The task is to find the pressure at which WMoTe2S2 (P-6m2) has a maximum zone-centre phonon frequency without LO shift of 411.0 cm⁻¹, to within 0.7 cm⁻¹. The calculations use r2SCAN+rVV10 in VASP. Only the settings 0, 2, 4 and 6 GPa are available for runs.

We start at 0 GPa and obtain 406.2 cm⁻¹. The first result, taken at an end of the range, was too low. This leaves only one direction open. Running with 2 GPa gives 411.1 cm⁻¹. This falls within the tolerance. The search is complete after two runs.